I want the biaxial strain in its plane at which the film height of HfTiAs2Br2 (single layer) reaches 3.19 Å, within 0.01 Å. I calculate it with PBE in VASP. The available settings are 0, +1, +2 and +4 %, and nothing in between.

I begin with +1 % and get 3.21 Å. The result is too high. With only one point I do not know which way to move, so I run +4 %: 3.12 Å. A linear estimate gives about +1.7 %. I take +2 %, the nearest setting, and get 3.18 Å. This result is within the tolerance, so no further runs are needed.